Which of 11 films that contain germanium has a work function of 3.675 eV, within 0.050 eV? The work function is calculated for one candidate at a time with PBEsol in VASP 6.6.1. Previously calculated mean nearest-neighbour distance for each candidate:

| candidate | crystal structure | film | mean nearest-neighbour distance (Å) |
|---|---|---|---|
| MoSiGe(110) | I4mm | 6.9 Å | 2.5642 |
| Ru2SiGe(110) | P4/mmm | 4.2 Å | 2.4693 |
| Hf2Ge(101) | – | 8 Å, Hf at the surface | 2.7418 |
| NiRuSiGe(010) | Pmn2_1 | 5.5 Å | 2.3593 |
| TaWSi2Ge2(010) | Amm2 | 7.0 Å | 2.5762 |
| Ti2SiGe(010) | Cmmm | 4.3 Å | 2.6098 |
| Ni2SiGe(100) | P2_1 | 9.2 Å | 2.3316 |
| CaGe2(11-20) | R-3m | 6.0 Å | 2.6373 |
| MnFeGe4(100) | I422 | 8.8 Å | 2.3962 |
| PdIrGe(100) | P4/nmm | 3.8 Å | 2.5018 |
| MgMn2AlGe2(001) | – | 13 Å, Al at the surface | 2.5642 |

Earlier results for films that contain germanium show that those with a larger mean nearest-neighbour distance mostly have a smaller work function. This guides the choice.

Starting with Ni2SiGe(100) gives a work function of 4.673 eV. The result exceeds the target. Next is a crystal with a larger mean nearest-neighbour distance, MoSiGe(110) (2.5642 Å), which gives 4.284 eV. The value is above the target, so Hf2Ge(101) comes next. Its mean nearest-neighbour distance, 2.7418 Å, is larger, and its result is 3.636 eV. It matches the target of 3.675 eV. Search complete after three runs.